We want to find, among 10 crystals of four elements, one with a band gap of 2.72 eV give or take 0.20 eV. Each candidate is calculated in turn using Quantum ESPRESSO with PBE+D2. Before these calculations, the crystal structures had been relaxed with PBEsol. For every candidate the mean atomic mass is known in advance, as shown here.

| candidate | structure | mean atomic mass (u) |
|---|---|---|
| MgCu2GeTe4 | I-4 | 91.8 |
| MgCu2SnTe4 | I-4 | 97.6 |
| ScZnInO4 | R3m | 41.3 |
| MgZnH2F2 | Cmmm | 21.6 |
| Sr2ZrTiO6 | I4/m | 41.0 |
| LiH2BrO | Cmcm | 21.0 |
| Al8C4S3O | R3m | 23.5 |
| InBSbP | Pmm2 | 69.6 |
| AlGaSbP | R3m | 62.4 |
| LiH2ClO | Cmcm | 12.1 |

Among crystals of four elements, a higher mean atomic mass has mostly gone with a smaller band gap in earlier results, and the search uses this to choose candidates.

We start with LiH2ClO, which gives 5.69 eV.

We need to come down, so we try AlGaSbP, whose mean atomic mass of 62.4 u is higher. The calculation gives 0.41 eV.

The last two results, joined by a straight line, point to a mean atomic mass near 40.4 u. Running Sr2ZrTiO6, whose mean atomic mass of 41.0 u is the nearest among those left, gives 2.74 eV.

Since the value is within the tolerance, this is the crystal the search was meant to find.